Finding the biaxial strain in the (001) plane that gives Sc2GaInN4 (P2_1/m) a chosen band gap

This section asks what biaxial strain in the (001) plane brings the band gap of Sc2GaInN4 (P2_1/m) to 1.22 eV. A tolerance of 0.01 eV applies, and the calculations use PBEsol in VASP. The accessible settings are limited to -2.4, -1.6, -0.8 and 0 %.

The first setting tried is 0 %. It gives 1.35 eV. The opening run, at an outermost setting, returned a value above the target. All remaining candidates lie on one side of it. The search continues with -0.8 %, which gives 1.31 eV. Drawing a straight line through the two latest points places the target near -2.60 %. The run is made at -2.4 %, the nearest available setting, and gives 1.22 eV. This result is within the tolerance. No further run is needed.